Adjustment of the mean nearest-neighbour distance of Zr4CN3 (Cmmm) by variation of the biaxial strain in the (001) plane

Sought is the biaxial strain in the (001) plane at which Zr4CN3 (Cmmm) has a mean nearest-neighbour distance of 2.3109 Å (within 0.0010 Å). Calculations with PBE in Quantum ESPRESSO 7.5 are used for this. Only the settings -0.75, 0, +0.75 and +1.5 % can be used for the runs.

A first run at 0 % gives 2.3032 Å. Because stretching a crystal usually moves its atoms apart, a value that is too low indicates on which side the next setting should lie. The setting +0.75 % was taken and yielded 2.3104 Å. The result lies close enough to the target, and no further runs are needed. In total, two runs were made.